We sought the biaxial strain in the (001) plane at which the density of Ta5Ge3 (I4/mcm) reaches 14.091 g/cm³, within 0.020 g/cm³, using PBEsol calculations in SIESTA. Runs can be carried out only at -0.75, 0, +0.75 and +1.5 %, with no intermediate settings.

We began at 0 %, which yields 14.209 g/cm³.

With the current value too high, the choice of the next setting follows from the fact that stretching a crystal usually lowers its density. Accordingly, +1.5 % is calculated next and yields 13.968 g/cm³.

According to a linear estimate from the last two runs, the target is reached at about +0.73 %. At +0.75 %, the closest available setting, we find 14.086 g/cm³.

Since this is within the tolerance, the search is complete after three runs.